At which strain along [11-20] under uniaxial stress does the uniaxial stress of Sb (R-3m) reach -0.553 GPa, within 0.060 GPa? To answer this, calculations with MS2 in VASP are run at several settings. The calculations, however, can only be carried out at -1, -0.5, +0.5 and +1 %, and at no other settings.

Starting at +1 %, we obtain 0.569 GPa. The result up to this point is too high. It is known that more stretching needs more tensile stress, so the setting has to be shifted accordingly, and with -0.5 % the calculation gives -0.266 GPa.

If the last two results are joined by a straight line, the target falls at about -1.02 %. The closest setting on offer is -1 %, which gives -0.549 GPa. This lies within the tolerance of the target, so the search ends here.